## Which biaxial strain in the (0001) plane gives the target density in BeTe (wurtzite)

For BeTe (wurtzite), the density is to be brought to 5.109 g/cm³ within 0.010 g/cm³ by choosing the biaxial strain in the (0001) plane. Runs use PET-OMat-S in UPET. No setting other than -2.25, -1.5, -0.75 and 0 % can be run.

First run at 0 %: the result is 4.988 g/cm³. The value so far is too low. Since stretching a crystal usually lowers its density, the next setting is -0.75 %, on the side this points to. It gives 5.050 g/cm³. On a linear estimate the target lies at about -1.46 %. The nearest setting that can be used is -1.5 %. It gives 5.115 g/cm³. That is within the tolerance, so the search ends here.

Table of runs, in order of calculation.

```
strain (%)  density (g/cm³)
0                     4.988
-0.75                 5.050
-1.5                  5.115
```